Calculations with VASP 6.6.1 at the r2SCAN+D3(BJ) level were carried out candidate by candidate to find which of 10 crystals of four elements has a band gap of 1.610 eV within 0.060 eV. The crystal structures used in these calculations had previously been relaxed at the r2SCAN level.

The previously known mean atomic masses of the candidates are collected in the following table.

```
candidate             mean atomic mass (u)
Mg3HgSe2S2 (P3m1)                     61.9
CdSnAsP (I2_12_12_1)                  84.3
GaInSbP (P3m1)                        84.3
Hg4TeSeS2 (Amm2)                     134.1
Al2Ga2InAs5 (Cm)                      68.3
ZnAu2SiSe4 (I-4)                     100.4
ZnBeTeS (R3m)                         58.5
AlIn2SbN2 (P3m1)                      67.7
MgGeAsP (I2_12_12_1)                  50.7
NaAsIN (R3m)                          59.7
```

Earlier results for crystals of four elements show that those with a higher mean atomic mass mostly have a smaller band gap. This guides the choice among the candidates.

1. The first candidate is CdSnAsP, with a calculated band gap of 0.356 eV.
2. As the result is too low, MgGeAsP was taken next because of its lower mean atomic mass, 50.7 u, and it gives 1.585 eV.

This matches the target of 1.610 eV within the tolerance, so this crystal is the one in question.